### Identification of a crystal with a given maximum zone-centre phonon frequency without LO shift among crystals with the cubic perovskite structure

Among 14 crystals with the cubic perovskite structure, one is sought whose maximum zone-centre phonon frequency without LO shift equals 617.73 cm⁻¹ to within 30.00 cm⁻¹. Candidates are calculated in turn with PET-OMat-S, using UPET. The volume per atom of each candidate, known from earlier calculations, is listed in the table below.

| candidate | volume per atom (Å³) |
|---|---|
| BaIrO3 | 13.614 |
| LaTiO3 | 12.406 |
| KCuH3 | 10.328 |
| BaPbO3 | 16.483 |
| HfPbO3 | 14.325 |
| LiSrH3 | 10.998 |
| YFeTe3 | 27.489 |
| PrFeS3 | 18.921 |
| BaZrO3 | 15.188 |
| SmAgO3 | 13.321 |
| YTiS3 | 20.385 |
| TaClF3 | 13.679 |
| LaScO3 | 13.548 |
| LuFeTe3 | 27.276 |

Among crystals with the cubic perovskite structure, a larger volume per atom has generally gone together with a lower maximum zone-centre phonon frequency without LO shift in earlier results, and the search makes use of this. Starting with PrFeS3, one obtains a maximum zone-centre phonon frequency without LO shift of 343.65 cm⁻¹. This is too low, so a crystal with a smaller volume per atom is taken next: SmAgO3, whose volume per atom is 13.321 Å³. It gives 716.07 cm⁻¹. A straight line through the last two results places the target at a volume per atom of about 14.800 Å³. Of the remaining candidates, BaZrO3 comes nearest (15.188 Å³), and it gives 466.48 cm⁻¹. A straight line through the preceding two results points to a volume per atom of about 14.057 Å³. The candidate nearest this value is HfPbO3 (14.325 Å³), for which 545.11 cm⁻¹ is obtained. As the result falls short of the target, the next candidate should have a smaller volume per atom. LaScO3, with 13.548 Å³, gives 624.28 cm⁻¹. Since this result is within the tolerance, the crystal in question is the one looked for.